The search seeks, among 10 crystals that contain aluminium, one with an effective hole mass of 1.062 mₑ to within 0.040 mₑ, calculating each candidate in turn with PBE in SIESTA. The table lists the band gap of each candidate as obtained in earlier calculations.

```
candidate     structure  band gap (eV)
Al4GaIn2As6P         Cm           0.97
Al2CuAgSe4           Pc           1.06
Al6Sb4AsP          C222           0.93
Al2GaAsP2          Imm2           1.52
Al3Sb2P           I-4m2           0.87
Al2In3As5            Cm           0.37
CaZrAl2O6         I-42m           2.71
Y3AlGa2N6            Cm           1.56
Sc2Al3GaN6          P-1           1.36
CaHfAl2O6           R32           3.85
```

Among crystals that contain aluminium, a larger band gap has mostly gone with a larger effective hole mass in earlier results. The choice of candidates follows this rule. Al2CuAgSe4 is taken first and gives 0.451 mₑ. Too low, so the search turns to a larger band gap, choosing Al2GaAsP2 (1.52 eV), which gives 0.254 mₑ. With Al2GaAsP2 the result moved away from the target, so band gap is an imperfect guide. Since the value is too low, CaZrAl2O6 follows, with its larger band gap of 2.71 eV. The result is 1.048 mₑ. This crystal meets the criterion, and the search concludes after three runs.